This search finds the pressure that gives Li2O (antifluorite) a minimum direct gap of 8.028 eV, within 0.060 eV. Each run is an HSE06@PBE calculation in GPAW. The crystal structures were relaxed beforehand with r2SCAN. Calculations are available only at 0, 4, 8, 12 and 16 GPa.

A first calculation at 0 GPa returns 7.166 eV.

An extreme setting was tried first and returned a value below the target. The search continues on the one side left, with 8 GPa, which gives 7.767 eV.

A straight line through the last two runs reaches the target at about 11.5 GPa. The nearest available setting, 12 GPa, gives 8.031 eV.

This matches the target within the tolerance. The search ends here, after three runs.

The table gives every run from this text, in order of execution.

| pressure (GPa) | minimum direct gap (eV) |
|---|---|
| 0 | 7.166 |
| 8 | 7.767 |
| 12 | 8.031 |